Electron affinity of Ge2CO2 (I-4m2) as a function of number of layers

Calculations with r2SCAN+D3(BJ) in VASP 6.6.1 are used to identify the number of layers that brings the electron affinity of Ge2CO2 (I-4m2) to 5.72 eV, within 0.01 eV. The set of permitted settings comprises 1, 2, 3 and 5 layers and nothing beyond these.

An initial calculation at 3 layers yields 5.69 eV.

The result lies below the target. Since one run alone does not show which way to go, a further calculation follows at 5 layers. It yields 5.72 eV. This value lies within the tolerance, and the search concludes.